The task: find the pressure at which KHF2 (I4/mcm) has a minimum direct gap of 10.75 eV, to within 0.07 eV. Each run is an HSE06@PBE calculation in GPAW 26.7.0. The crystal structures were relaxed beforehand with another method, PBEsol. Only the settings 0, 4, 8 and 16 GPa are available for runs.

At 0 GPa, the first result is 9.42 eV. The first result, taken at an end of the range, was too low. That leaves settings on one side only, so we go on with 4 GPa, which yields 9.90 eV. Draw a straight line through the last two results: it hits the target near 11.1 GPa. The nearest setting we can use is 8 GPa, and it gives 10.25 eV. From the last two runs, a linear estimate puts the target at about 13.7 GPa. At 16 GPa, the nearest available setting, the result is 10.74 eV. The result is within the tolerance, so no more runs are needed. The search took four runs.